This entry seeks a crystal with an elastic constant C12 of 43.3 GPa, within 4.0 GPa, among 9 crystals of three elements. Each candidate is calculated in turn with PBE, using VASP. The table below lists the volume per atom for each candidate, taken from earlier calculations.

| candidate | volume per atom (Å³) |
|---|---|
| TiNbRu2 (Heusler) | 15.30 |
| TiWN (P31m) | 12.22 |
| In2AsP (P-4m2) | 28.03 |
| Al2CuRu (P4/mmm) | 13.47 |
| TiMnCo2 (Heusler) | 12.44 |
| ZnAlAu (half-Heusler) | 18.71 |
| SrTiO3 (R3m) | 12.34 |
| TiWSi2 (P-6m2) | 14.99 |
| TaSiC2 (P-4m2) | 12.51 |

In earlier results for crystals of three elements, those with a larger volume per atom have mostly shown a lower elastic constant C12. The search makes use of this.

Starting with Al2CuRu, one obtains 114.4 GPa. With the result above the target, ZnAlAu follows, having a volume per atom of 18.71 Å³, which is larger. Its result is 85.2 GPa. The straight line through the two most recent results meets the target at a volume per atom of about 26.23 Å³. Nearest of the rest is In2AsP, at 28.03 Å³, with a result of 22.8 GPa. The volume per atom of the wanted crystal should lie between 18.71 Å³ and 28.03 Å³, on the evidence of the results so far and the rule behind the search. No untried candidate is to be found there, so the search stopped after three runs. The nearest result was 22.8 GPa, for In2AsP.